Crystals of three elements: selection by effective hole mass

Among 10 crystals of three elements, one with an effective hole mass of 1.8 mₑ (tolerance 0.1 mₑ) is sought. Candidates are calculated one by one using r2SCAN in VASP 6.6.1. The candidates and their minimum direct gaps, as obtained in earlier calculations, are listed here.

| candidate | structure | minimum direct gap (eV) |
|---|---|---|
| MgSiO3 | R3c | 6.5 |
| TiRhSb | half-Heusler | 1.8 |
| Ba4PdO6 | R-3c | 1.6 |
| KICl2 | R-3m | 2.7 |
| NaSbN2 | R-3m | 2.5 |
| Zn2CdO3 | Cmc2_1 | 0.7 |
| Ga6AsP5 | C222 | 1.8 |
| CsPt2Te3 | R-3m | 0.8 |
| Mg5ZnO6 | P31m | 3.7 |
| Zn2TeSe | Pm | 1.5 |

Among crystals of three elements, a larger minimum direct gap has mostly gone with a larger effective hole mass in earlier results, and the search uses this to choose the next candidate.

Starting with Zn2CdO3, the calculated effective hole mass is 0.4 mₑ.

The result is too low. Mg5ZnO6, with a larger minimum direct gap (3.7 eV), follows and gives 1.3 mₑ.

Too low. Moving to a larger minimum direct gap, MgSiO3 (6.5 eV) is calculated and yields 1.8 mₑ.

This crystal meets the target, and no further candidates need to be checked.